# Screening crystals of space group P6_3mc for a set value of maximum atomic spin moment

This search runs through 11 crystals of space group P6_3mc to find a maximum atomic spin moment of 2.7 μB, allowing 0.2 μB. Calculations with PBE+U in VASP are done for one crystal at a time.

The volume per atom of each candidate is known from earlier calculations and is listed below.

| candidate | volume per atom (Å³) |
|---|---|
| Ba3Fe2TeO9 | 14.1 |
| ZnCr3CdO8 | 11.7 |
| Mn3SnO8 | 11.5 |
| Rb6FeO4 | 26.0 |
| Gd4Se3NCl3 | 23.9 |
| Li2Ti3VO8 | 10.7 |
| K6FeO4 | 21.5 |
| Ni4OF6 | 10.7 |
| Na6FeO4 | 14.8 |
| SrGdSi4N7 | 12.3 |
| Na3CoAg3O4 | 14.3 |

For crystals of space group P6_3mc, earlier results indicate that the maximum atomic spin moment is mostly larger where the volume per atom is larger. This serves as a guide.

Starting with Rb6FeO4, the result is 4.1 μB.

Since the value is too high, the search moves to a smaller volume per atom. K6FeO4, with 21.5 Å³, gives 4.1 μB.

The value lies above the target. Next comes Na6FeO4, which has a smaller volume per atom, namely 14.8 Å³, and gives 4.1 μB.

The result exceeds the target. The next candidate should have a smaller volume per atom, and Li2Ti3VO8, at 10.7 Å³, is chosen. It yields 2.5 μB.

This is the crystal sought. The search ends after four runs.